# Target density of states near the Fermi level among crystals that contain tantalum

Which of 13 crystals that contain tantalum has a density of states near the Fermi level of 0.367 states/eV per atom, within 0.010 states/eV per atom? Candidates are calculated one at a time with vdW-DF-cx in SIESTA 5.4.2.

The table lists the volume per atom for each candidate, taken from earlier calculations.

| candidate | structure | volume per atom (Å³) |
|---|---|---|
| TaC | rock salt | 11.05 |
| HfTiTa2Si4 | R3m | 17.23 |
| TaGe2 | P6_222 | 16.20 |
| TaNbC2 | P4/mmm | 11.12 |
| HfTa3N4 | C2/m | 11.00 |
| Ba2TiTaO6 | P4/mmm | 13.23 |
| ZrTa3Si3Ge | Pm | 16.06 |
| Ti2TaMoSi4 | Pmm2 | 14.95 |
| TaMoSe4 | P-6m2 | 21.07 |
| TaSiC2 | P-4m2 | 12.33 |
| Ti3TaSi4 | Pm | 14.84 |
| TaVS5 | Amm2 | 23.09 |
| Ta2VP3 | P-6 | 16.86 |

Within crystals that contain tantalum, candidates with a larger volume per atom have mostly shown a higher density of states near the Fermi level in earlier results, which directs the selection.

HfTiTa2Si4 comes first and gives 0.589 states/eV per atom. To lower the result, HfTa3N4 is tried, with a smaller volume per atom of 11.00 Å³. It gives 0.310 states/eV per atom. The last two results give a linear estimate of about 12.27 Å³ for the volume per atom, so TaSiC2, at 12.33 Å³, is next. It gives 0.242 states/eV per atom. The result for TaSiC2 moved away from the target, against the rule of thumb, so volume per atom is not all that counts. The search continues. Next, with a larger volume per atom: TaGe2 (16.20 Å³), giving 0.366 states/eV per atom. With this crystal the target 0.367 states/eV per atom is met, and the search ends after four runs.